This entry seeks the biaxial strain in the (110) plane at which MnFeNi9Pt (P4mm) has a volume per atom of 11.537 Å³. A deviation of 0.020 Å³ is accepted. The runs use SevenNet-0 in SevenNet. The permitted settings are -2, -1, 0, +1 and +2 %. Runs at other settings are not possible.

Starting at 0 % gives a value of 11.412 Å³. The value so far is too low. It is known that stretching a crystal usually gives it more volume. The next setting is chosen on the side this points to. That setting is +2 %. It gives 11.654 Å³. Drawing a straight line through the last two results gives about +1.0 %. The closest setting available is +1 %. It yields 11.528 Å³. This is close enough to the target. No further runs are needed.